The aim is to find the biaxial strain in the (100) plane at which NbTe4 (P4/mcc) has a mean nearest-neighbour distance of 2.8876 Å, within 0.0010 Å. The mean nearest-neighbour distance is calculated with r2SCAN in VASP. For this search, runs are limited to -1.5, -0.75, 0, +0.75 and +1.5 %.

At 0 %, the first calculation yields 2.9000 Å. -0.75 % is chosen next because the value so far is too high and stretching a crystal usually moves its atoms apart. It gives 2.8935 Å. A straight line through the last two runs reaches the target at about -1.43 %. The nearest available setting is -1.5 %, which gives 2.8871 Å. The result matches 2.8876 Å within the tolerance. The search ends here.